At which share of In replaced by Al does the lattice parameter a of In6TeSe3S2 (single layer) come to 6.807 Å, within 0.020 Å? This was answered with PBEsol calculations in GPAW 26.7.0. Runs were possible only at 0, 16.7, 66.7, 83.3 and 100 %.

At 100 %, the first run gave 6.438 Å. The search opened at an extreme setting. The value there was under the target, so the next run moved inward to 66.7 %, which yielded 6.581 Å. A straight line through the last two runs reached the target at about 14 %. The nearest available setting, 16.7 %, gave 6.809 Å. The tolerance was met at this point, and the search for 6.807 Å was complete.